The aim was to find, among 11 crystals of the NiAs type, a crystal whose transverse speed of sound is 1.40 km/s to within 0.10 km/s. Each candidate was calculated separately using PBEsol in GPAW. Earlier calculations provide the mean nearest-neighbour distance for every candidate, as shown in the following table.

| candidate | mean nearest-neighbour distance (Å) |
|---|---|
| PdTe | 2.7778 |
| NiBi | 2.6398 |
| WN | 2.1734 |
| GeSn | 2.8725 |
| AuSn | 2.8233 |
| HgTe | 3.0223 |
| SiGe | 2.6099 |
| TaN | 2.2219 |
| ScN | 2.2593 |
| NiAs | 2.4209 |
| ZrSe | 2.7212 |

For crystals of the NiAs type, previous results indicate that the mean nearest-neighbour distance and the transverse speed of sound tend to move in opposite directions: where the mean nearest-neighbour distance is larger, the transverse speed of sound is mostly lower. This informs the order of candidates.

For the first candidate, TaN, the transverse speed of sound comes out as 3.77 km/s. That is too high, so the next candidate should have a larger mean nearest-neighbour distance: ZrSe, at 2.7212 Å. It gave 3.34 km/s. Since the result is above the target, I chose a crystal with a larger mean nearest-neighbour distance, namely HgTe (3.0223 Å), which gave 1.14 km/s. Too low, so GeSn was next, as its mean nearest-neighbour distance of 2.8725 Å is smaller. The result was 1.45 km/s. With this result, the crystal sought has been found, after four runs.